This search determines the strain along [010] under uniaxial stress that brings the volume per atom of Al2In2As3P (Cm) to 24.40 Å³ (tolerance 0.01 Å³). Each run is a PBEsol calculation in VASP 6.6.1. Runs are available only at -2.4, -1.6, -0.8 and 0 %.

The search starts at 0 %, where the value is 24.68 Å³. The current value is too high, and stretching a crystal usually gives it more volume. This points to -0.8 % as the next setting. It gives 24.59 Å³. A straight line through the last two runs reaches the target at about -2.49 %. The nearest available setting, -2.4 %, gives 24.40 Å³. The value falls inside the tolerance, and the search ends here.